**Finding the strain along [001] under uniaxial stress that gives B2PN (P-4m2) a set band gap**

Find, with PBEsol in Quantum ESPRESSO, the strain along [001] under uniaxial stress that gives B2PN (P-4m2) a band gap of 0.298 eV within 0.006 eV. Only the settings 0, +1.5, +3 and +4.5 % are available for runs.

At +4.5 %: 0.405 eV. Since the first run, at an end setting, already gave a value that is too high, only one side is left. Next: +3 %, giving 0.397 eV. Not far enough yet. Further on, at +1.5 %, the result is 0.349 eV. A linear estimate puts the target at about −0.1 %, so 0 % is next and gives 0.294 eV. This lies within the tolerance. Done after four runs.